### Mean nearest-neighbour distance of Cd4Te2SeS (Pm) as a function of pressure

At which pressure does the mean nearest-neighbour distance of Cd4Te2SeS (Pm) come to 2.5657 Å, within a tolerance of 0.0030 Å? This is established through calculations with PBEsol using the unnamed plane-wave code. Calculations can be performed only at the following settings: 0, 1, 2 and 4 GPa.

A first calculation is carried out at 2 GPa and returns 2.5920 Å. It is known that pressure usually brings the atoms closer together. As the value at this stage is too high, the search proceeds to 4 GPa, which gives 2.5646 Å. With this result the target of 2.5657 Å is met within the tolerance, and the search is complete.